The aim is to find, among 9 crystals that contain bismuth, one with a density of 4.8 g/cm³ to within 0.2 g/cm³. Each candidate was calculated in turn with N12 in VASP 6.6.1. The candidates with their known mean atomic mass:

| candidate | structure | mean atomic mass (u) |
|---|---|---|
| Ga2In2Bi3As | Pmm2 | 134 |
| Bi2SeO2 | I4/mmm | 106 |
| In6Bi2Sb3P | Cm | 125 |
| SrMnBi2 | I4/mmm | 140 |
| MgGeBi2 | I-42d | 129 |
| PtBi2 | Pa-3 | 204 |
| Al3BiAs2 | Imm2 | 73 |
| Sr2ZnBiP | P2_1/m | 96 |
| Bi3As5Te6 | Pm | 126 |

The choice is guided by earlier results for crystals that contain bismuth: in these, a higher mean atomic mass usually comes with a higher density.

1. We began with SrMnBi2, which gives 8.4 g/cm³.
2. The result is above the target, so we moved to Bi2SeO2, whose mean atomic mass is lower at 106 u. It gives 9.6 g/cm³.
3. With Bi2SeO2 the result drifted away from the target, against expectation from the mean atomic mass. So the mean atomic mass is not all that counts, and we went on. Since the result exceeds the target, Al3BiAs2 is chosen next for its lower mean atomic mass of 73 u. Its value is 4.9 g/cm³.

That identifies the crystal sought, and no further candidates are needed.